We have 9 crystals with the antifluorite structure. We want one whose minimum direct gap is 2.9 eV, give or take 0.1 eV. Candidates are calculated one by one with HSE06@PBE in GPAW 26.7.0. The structures were relaxed beforehand with PBEsol. For each candidate we already have the mean atomic mass:

| candidate | mean atomic mass (u) |
|---|---|
| Li2Se | 30.95 |
| Mg2Ge | 40.41 |
| Li2O | 9.96 |
| Li2Te | 47.16 |
| Rb2Se | 83.30 |
| K2O | 31.40 |
| K2Se | 52.39 |
| Na2Se | 41.65 |
| Rb2Te | 99.51 |

Among crystals with the antifluorite structure, a higher mean atomic mass mostly goes with a smaller minimum direct gap. We use this to choose the next candidate.

1. First up is Li2Te, with a result of 4.0 eV.
2. A higher mean atomic mass should bring the value down. So we try K2Se, at 52.39 u. The result is 3.2 eV.
3. Too high. The next candidate should have a higher mean atomic mass. We take Rb2Se (83.30 u), which gives 3.1 eV.
4. The result is above the target. We move to Rb2Te, with a higher mean atomic mass of 99.51 u. Its result is 2.9 eV.

Rb2Te meets the target with 2.9 eV. The search took four runs.